# Dependence of the mean nearest-neighbour distance of La4Cu2AgAuSe8 (P2) on strain along [010] under uniaxial stress

The question is at which strain along [010] under uniaxial stress the mean nearest-neighbour distance of La4Cu2AgAuSe8 (P2) reaches 2.5921 Å, within 0.0006 Å. Calculations with PBEsol in VASP 6.6.1 answer it. Calculations are available only at -3, -1.5, 0, +1.5 and +3 %, so the answer must be chosen from these settings.

In the first run, at 0 %, the value obtained is 2.5954 Å. Because stretching a crystal usually moves its atoms apart, a value that is too high calls for a move to −3 %. That setting gives 2.5886 Å. A linear estimate places the target at about −1.5 %. At −1.5 %, the nearest available setting, the result is 2.5921 Å. This agrees with the target of 2.5921 Å within the tolerance, so the search ends after three runs.